This search concerns K2ZrWO6 (P4/mmm). We want its mean nearest-neighbour distance to come to 2.1025 Å, within 0.0020 Å, by choosing the pressure. Each setting is calculated with r2SCAN in VASP. Settings in between cannot be run. The allowed settings are 0, 3, 6, 9 and 12 GPa.

The first run is at 0 GPa. It gives 2.1319 Å. The result so far is too high. We know that pressure usually brings the atoms closer together. So the next run uses 3 GPa. It gives 2.1217 Å. The last two runs give a linear estimate of about 8.6 GPa. The nearest available setting is 9 GPa. There we get 2.1034 Å. The tolerance is met. The search took three runs in total.

All runs just described are gathered in the table below. Read it from top to bottom to follow the order of the work.

```
pressure (GPa)	mean nearest-neighbour distance (Å)
0	2.1319
3	2.1217
9	2.1034
```